### Finding the biaxial strain in the (0001) plane that gives ZrHfC2 (R-3m) a chosen mean nearest-neighbour distance

Our question is at what biaxial strain in the (0001) plane the mean nearest-neighbour distance of ZrHfC2 (R-3m) reaches 2.324 Å, allowing a tolerance of 0.002 Å. To answer it, we run calculations with PBE in CP2K 2026.2. Only -2, -1, 0, +1 and +2 % are available as settings for the runs, and any answer must be chosen from among them.

At -2 %, the starting point of the search, the result is 2.301 Å. Because the current value is too low, we need to push it the other way. Here a basic physical fact helps: stretching a crystal usually moves its atoms apart. Following it, we choose -1 % and obtain 2.312 Å. If we draw a straight line through the two most recent results, it meets the target near +0.1 %. We therefore run at 0 %, the closest available setting, and get 2.324 Å. This is close enough to 2.324 Å to count as a match, so no further runs are needed. In total we made three runs.